Finding the biaxial strain in the (11-20) plane that gives Li3P (P6_3/mmc) a chosen transverse speed of sound

The aim is to find the biaxial strain in the (11-20) plane at which the transverse speed of sound of Li3P (P6_3/mmc) reaches 4.81 km/s, within 0.01 km/s. Calculations with PBEsol in Quantum ESPRESSO answer this. The search is restricted to -1, 0, +1 and +2 %, since runs are possible at these settings alone.

The initial setting is 0 %. It gives 4.88 km/s.

The value exceeds the target. A second setting, -1 %, is tried to see how the result responds. It gives 4.94 km/s.

A linear estimate from the last two results points to about +1.2 %. The run at +1 %, the closest available setting, gives 4.81 km/s.

This result lies within the tolerance, so the search ends here.